## The pressure that gives BaTe (rock salt) a chosen band gap

The task is to find a pressure for BaTe (rock salt). At that pressure, the band gap should be 1.53 eV, within 0.01 eV. Calculations with BLYP in Quantum ESPRESSO 7.5 answer this. These calculations used fixed structures. They had been relaxed earlier with PBEsol. The settings at which a calculation may be performed are restricted to 0, 0.5, 1 and 2 GPa.

Start at 1 GPa. The result is 1.57 eV. The value is above the target. The direction is not yet known. A second run at 0.5 GPa gives 1.60 eV.

A linear estimate puts the target near 1.67 GPa. The nearest setting available is 2 GPa. There the result is 1.51 eV. No setting meets the target of 1.53 eV. The target lies between the results for 1 GPa and 2 GPa. These two settings are neighbours. Neither result is within the tolerance. The closest is 2 GPa, at 1.51 eV. A straight line between the two results reaches 1.53 eV at about 1.67 GPa.